**Tuning the volume per atom of Al4As3P (Pmm2) by biaxial strain in the (001) plane**

The question is which biaxial strain in the (001) plane gives Al4As3P (Pmm2) a volume per atom of 23.303 Å³, within 0.040 Å³. Runs at several settings with LAK in VASP 6.6.1 answer it. For reference, the available settings are 0, +1, +2 and +3 %, and no others.

At +1 %, the first calculation yields 23.059 Å³. The value so far is too low. Since stretching a crystal usually gives it more volume, the next run moves to +3 %, which gives 23.547 Å³. A linear estimate based on the two most recent runs points to about +2.0 %. Running at the nearest setting, +2 %, gives 23.307 Å³. With this, the target of 23.303 Å³ is reached within the tolerance, and no further runs are needed.